Here the task is to find which biaxial strain in the (0001) plane gives BiSb3Te4Se2 (R3m) a volume per atom of 30.1 Å³, within 0.1 Å³, and PBE+D3(BJ) calculations in VASP 6.6.1 do the work. What we have to work with is a fixed set of settings, namely 0, +1, +2 and +3 %.

The first run is at +2 %, and it comes out at 30.6 Å³. The value so far is too high, and since stretching a crystal usually gives it more volume, the next setting to try is +1 %, which gives 30.4 Å³. A straight line through the last two runs reaches the target at about -0.5 %. The nearest setting we can use is 0 %, and it gives 30.1 Å³. This lands close enough to 30.1 Å³, so we are done after three runs.